The question is at which pressure the volume per atom of BAsO4 (I-4) reaches 10.12 Å³, within 0.08 Å³. Calculations with PBEsol in Quantum ESPRESSO provide the answer. Calculations are available only at 0, 3, 6 and 9 GPa, so the search is confined to these settings.

The value obtained at 3 GPa, the starting point, is 10.99 Å³. It is known that pressure lowers the volume per atom. As the result so far was too high, the search continued with 9 GPa, yielding 10.07 Å³. This is close enough to the target of 10.12 Å³, and the search ended after two runs.